Step by step: reaching a chosen density in GaCuSe2 (I-42d) by changing the biaxial strain in the (001) plane

Using MACE-MPA-0 in MACE, we calculate the density of GaCuSe2 (I-42d) at several settings of the biaxial strain in the (001) plane, looking for the one that gives 5.373 g/cm³ within 0.007 g/cm³. Runs are available at -1.2, 0, +1.2 and +2.4 % and at no other settings.

Starting at 0 %, the calculation returns 5.325 g/cm³. The value so far is too low. We know that stretching a crystal usually lowers its density, so the next setting to try is -1.2 %. It gives 5.377 g/cm³.

This result is close enough to the target, so the search stops after two runs. Interpolated between the runs, the setting for exactly 5.373 g/cm³ is about -1.11 %.